**Finding the biaxial strain in the (110) plane at which SiSnC2 (P-4m2) has the desired maximum zone-centre phonon frequency without LO shift**

The question is at which biaxial strain in the (110) plane the maximum zone-centre phonon frequency without LO shift of SiSnC2 (P-4m2) reaches 716 cm⁻¹, within 3 cm⁻¹. I answered it with PBEsol calculations in GPAW. Only -3, -1.5, 0, +1.5 and +3 % are available as settings for the runs.

A first calculation at 0 % returns 708 cm⁻¹. The result lies below the target, so a second point is needed to find the direction. At -1.5 % the value is 721 cm⁻¹. No available setting hits 716 cm⁻¹ within the tolerance. The target falls between -1.5 % and 0 %, and of these -1.5 % comes closest with 721 cm⁻¹. Linear interpolation between them puts the target at roughly -0.9 %.